### Finding the biaxial strain in the (0001) plane at which Na2Be3S4 (P-6m2) has the required density

PBEsol calculations in Quantum ESPRESSO 7.5 are used to find at which biaxial strain in the (0001) plane the density of Na2Be3S4 (P-6m2) equals 1.84 g/cm³, within 0.01 g/cm³. Calculations can be carried out only at the following settings: -1.2, 0, +1.2 and +2.4 %.

A first run at 0 % yields 1.87 g/cm³.

It is known that stretching a crystal usually lowers its density. With the current value too high, the search moves to +1.2 %, and the run returns 1.84 g/cm³. This meets the target of 1.84 g/cm³ within the tolerance, and no further runs are needed after two runs.